Goal: find the thickness of a film with (110) faces at which Au (fcc) has a mean nearest-neighbour distance of 2.63 Å, within 0.01 Å. We use EAM calculations in LAMMPS. The data set covers 4.3, 7.2, 10.1 and 13 Å and no other settings.

At 7.2 Å, the first run gives 2.73 Å.

This is above the target, and the direction is not yet known. The next run is at 4.3 Å and gives 2.63 Å.

This matches the target of 2.63 Å within the tolerance. The search stops after two runs.